The search concerns BN (single layer): which share of B replaced by Al gives an in-plane Young's modulus of 281.8 N/m, within 8.0 N/m? It is carried out with PBEsol in VASP. Runs can be performed at the following settings only: 0, 33.3, 66.7 and 100 %.

A first run at 33.3 % gives 184.6 N/m.
Too low. Since one run does not show which way to go, 66.7 % is tried next and gives 147.9 N/m.
The last change moved away from the target, so the other side is tried: at 0 %, 276.5 N/m is obtained.
This is close enough to the target. The search was completed in three runs.